The task is to find which of 11 crystals that contain oxygen has a band gap of 5.5 eV, within 0.2 eV. The band gap is calculated for one candidate at a time with PBEsol+D3(BJ) in GPAW. The crystal structures were relaxed beforehand with PBE+D3(BJ).

The mean atomic mass is already known for every candidate and is listed below.

| candidate | structure | mean atomic mass (u) |
|---|---|---|
| AuIO4 | I-42m | 64.6 |
| SbBrO | Pnma | 72.6 |
| CuSnO2 | P4mm | 53.6 |
| CdSnO2 | P4/nmm | 65.8 |
| MgZnH4O4 | C2/m | 15.8 |
| ZnCdP2O6 | R3 | 33.6 |
| ZnSnO2 | Pmm2 | 54.0 |
| CdCuSnO3 | P4mm | 57.1 |
| H2O | I4_1/amd | 6.0 |
| AgIO4 | I-42m | 49.8 |
| AlH3O3 | P2_1/c | 11.1 |

Among crystals that contain oxygen, a higher mean atomic mass has in earlier results mostly gone with a smaller band gap, and the selection is made accordingly.

For CuSnO2, the first candidate, the calculation gave 0.0 eV. Too low. Following the rule of thumb, AlH3O3 was chosen next for its lower mean atomic mass of 11.1 u, and it gave 5.5 eV. This identifies the crystal in question, and no further candidates were examined.